We are looking for a crystal with an effective electron mass of 0.309 mₑ, give or take 0.010 mₑ, among 11 crystals of space group P-43m that contain selenium. Each candidate is calculated in turn with PBEsol, using GPAW.

From earlier work, the band gap of each candidate is as follows.

```
candidate	band gap (eV)
Rb4HfSe4	2.5
Zr3HfSe8	0.4
Cd4SeS3	0.8
VCu3Se4	0.8
Rb4ZrSe4	2.6
Cd4TeSe3	0.4
Na7LiSe4	2.1
BaNa3LuSe4	2.3
NaLi7Se4	2.9
Zn3CdSe4	1.0
Mg3ZnSe4	2.1
```

The choice is steered by earlier results for crystals of space group P-43m that contain selenium, in which band gap and effective electron mass mostly rise together, a larger band gap going with a larger effective electron mass.

A first run on Cd4SeS3 returns an effective electron mass of 0.094 mₑ. That is too low, so a crystal with a larger band gap is next: Zn3CdSe4, whose band gap is 1.0 eV. It gives 0.082 mₑ. The rule of thumb fails for Zn3CdSe4, whose result is further off than before. So more than band gap is at work here. Carrying on. Since that is too low, Mg3ZnSe4 is run next for its larger band gap (2.1 eV). It gives 0.163 mₑ. The value falls short, so we pick Rb4HfSe4, with a larger band gap of 2.5 eV. Result: 0.373 mₑ. By a linear estimate the target sits at a band gap of about 2.4 eV, so the next candidate is BaNa3LuSe4, with 2.3 eV, the nearest of those left. Result: 0.304 mₑ. This crystal meets the target of 0.309 mₑ, so no further candidates need checking.